Search among 9 films that contain titanium for a density of states near the Fermi level of 0.93 states/eV per atom, within 0.03 states/eV per atom. Method: PBEsol in VASP 6.6.1, one candidate per run. The mean nearest-neighbour distance of each candidate is known from earlier calculations:

| candidate | crystal structure | film | mean nearest-neighbour distance (Å) |
|---|---|---|---|
| Ti2Al3Co5(110) | – | 10 Å, Ti at the surface | 2.4273 |
| TiNb(110) | I4_1/amd | 4.6 Å | 2.5936 |
| Ti2Mo3(100) | C2/m | 19.0 Å | 2.6062 |
| Ti2CN(11-20) | R-3m | 4.5 Å | 2.0691 |
| Ti2Ni2SiGe(100) | Pmn2_1 | 5.5 Å | 2.3716 |
| Ti2Al2CN(010) | Imm2 | 4.2 Å | 2.0471 |
| TiCuSi(001) | – | 9 Å, Si at the surface | 2.5323 |
| TiW2(11-20) | CdI2 type | 4.4 Å | 2.5479 |
| TiNiSi2(100) | Pmmn | 7.7 Å | 2.3317 |

The choice relies on earlier results for films that contain titanium: where the mean nearest-neighbour distance is larger, the density of states near the Fermi level is mostly higher. Ti2CN(11-20) is calculated first: 0.42 states/eV per atom. Below target. Ti2Ni2SiGe(100), whose mean nearest-neighbour distance is larger at 2.3716 Å, gives 1.25 states/eV per atom. By a linear estimate from the last two results, the target lies at about 2.2550 Å in mean nearest-neighbour distance. Next is TiNiSi2(100) (2.3317 Å): 0.55 states/eV per atom. The search ended without a match. The results so far and the search rule place the wanted mean nearest-neighbour distance between 2.3317 Å and 2.3716 Å. No untried candidate falls in that range. The closest result was for Ti2Ni2SiGe(100), at 1.25 states/eV per atom.